## Matching a target bulk modulus within a set of crystals of three elements

Which of 13 crystals of three elements has a bulk modulus of 141.37 GPa, within 5.00 GPa? We calculate the bulk modulus one candidate at a time with PET-MAD-S 1.6 in UPET.

Here is the volume per atom of each candidate, as found in earlier calculations.

| candidate | structure | volume per atom (Å³) |
|---|---|---|
| Ag3SCl | R3 | 21.90 |
| ScTaP2 | P6_3/mmc | 17.12 |
| Hg2SeS | P-4m2 | 27.93 |
| Al2AsP | Cm | 21.69 |
| TiSO4 | Cmmm | 10.02 |
| ScAl2Ru3 | P-3m1 | 14.34 |
| ZnRuP2 | R3m | 18.70 |
| GaBiN2 | P4/mmm | 13.58 |
| TiNbB | P3m1 | 14.35 |
| TaNbN | P1 | 13.42 |
| Li4InGe | P-6m2 | 17.04 |
| TiPN3 | Amm2 | 12.89 |
| YIn5N6 | P31m | 16.02 |

Earlier results give us a hint for crystals of three elements. Those whose volume per atom is larger mostly have a bulk modulus that is lower, so we pick candidates with that in mind. First up is ZnRuP2. Its bulk modulus is 97.19 GPa. Too low. We move to YIn5N6, whose volume per atom is smaller at 16.02 Å³, and get 130.11 GPa. A straight line through the last two results puts the target at a volume per atom of about 15.10 Å³. Of the crystals left, TiNbB comes nearest, at 14.35 Å³, and gives 141.71 GPa. This crystal is the one we were looking for, and the search stops here.